### Picking one of the films with (010) faces by its ionisation energy

The task is to find, among 14 films with (010) faces, a crystal with an ionisation energy of 5.457 eV give or take 0.090 eV. We work through the candidates one by one, using HSE06@PBE in GPAW 26.7.0. The crystal structures had been relaxed beforehand with PBE. From earlier calculations, we already know the band gap of each candidate. The table below lists these values.

```json
[
  {"candidate": "AlGa3AsP3(010)", "crystal structure": "Cm", "film": "7.9 Å", "band gap (eV)": 1.955},
  {"candidate": "Zn2CdSe2S(010)", "crystal structure": "Cm", "film": "6.1 Å", "band gap (eV)": 2.739},
  {"candidate": "AlGa2As2P(010)", "crystal structure": "Imm2", "film": "8.0 Å", "band gap (eV)": 1.797},
  {"candidate": "Al4SbAs3(010)", "crystal structure": "Cm", "film": "10.4 Å", "band gap (eV)": 1.310},
  {"candidate": "BeCd2Se2S(010)", "crystal structure": "Imm2", "film": "12.3 Å", "band gap (eV)": 2.187},
  {"candidate": "Cs6InAs3(010)", "crystal structure": "P2_1/m", "film": "12.9 Å", "band gap (eV)": 0.727},
  {"candidate": "BaGa2As2(010)", "crystal structure": "P2_1/c", "film": "20.2 Å", "band gap (eV)": 1.124},
  {"candidate": "Pb3TeSeS(010)", "crystal structure": "Imm2", "film": "9.5 Å", "band gap (eV)": 1.205},
  {"candidate": "AlGa2As3(010)", "crystal structure": "Imm2", "film": "18.3 Å", "band gap (eV)": 1.584},
  {"candidate": "Al3GaAs3P(010)", "crystal structure": "Cm", "film": "10.0 Å", "band gap (eV)": 1.506},
  {"candidate": "HfSiO4(010)", "crystal structure": "Cmmm", "film": "6.6 Å", "band gap (eV)": 3.970},
  {"candidate": "GaAlN2(010)", "crystal structure": "Pmc2_1", "film": "16.5 Å", "band gap (eV)": 3.436},
  {"candidate": "Ga3InN4(010)", "crystal structure": "Cm", "film": "5.0 Å", "band gap (eV)": 1.833},
  {"candidate": "SiGe5(010)", "crystal structure": "Imm2", "film": "12.1 Å, H-capped", "band gap (eV)": 1.239}
]
```

We can use what earlier results tell us about films with (010) faces. In these, the ones with a larger band gap mostly also have a higher ionisation energy, and this steers the search. Our first calculation is for SiGe5(010), with a result of 4.728 eV. That is too low, so next we take a crystal with a larger band gap: AlGa2As2P(010), whose band gap is 1.797 eV. It gives 5.561 eV. The result is above the target. We therefore move to a smaller band gap and try AlGa2As3(010) (1.584 eV), which gives 5.426 eV. That makes this crystal the one we wanted, and the search is done.